Using UPET 0.3.1 with PET-MAD-S 1.6, we search for the pressure at which the density of CdTe (wurtzite) equals 6.03 g/cm³, allowing 0.04 g/cm³. Runs can be performed at 0, 1.5, 3, 4.5 and 6 GPa, but not at any intermediate setting.

A first run at 0 GPa gives 5.66 g/cm³. Because pressure raises the density, a value that is too low points toward 3 GPa. That run gives 6.05 g/cm³. The result falls within the tolerance, and no further runs are needed.